At which strain along [1-100] under uniaxial stress does Zr2Hf3N5 (R-3m) attain a density of 11.397 g/cm³ within 0.010 g/cm³? I address this question with PBEsol in VASP. Calculations were feasible at -2, -1, 0, +1 and +2 % and at no other setting.

I start at 0 % and obtain 11.354 g/cm³.

At this point my result was too low. It is known that stretching a crystal usually lowers its density, so the next setting I chose was −1 %, and it yielded 11.402 g/cm³. This is close enough to 11.397 g/cm³ to meet the tolerance, and I stopped there.